Target ionisation energy for Zr3Hf2S10 (single layer): search over biaxial strain in its plane

This search targets an ionisation energy of 6.592 eV, within 0.020 eV, for Zr3Hf2S10 (single layer), varying the biaxial strain in its plane. All runs use r2SCAN in the unnamed plane-wave code. Calculations are available only at the following settings: -2.4, -1.2, 0, +1.2 and +2.4 %.

Starting at 0 %, the calculation returns 6.780 eV. The result exceeds the target. To establish the direction, a second run is made at −2.4 %. It gives 6.595 eV. This meets the target within the tolerance. In total, two runs were needed.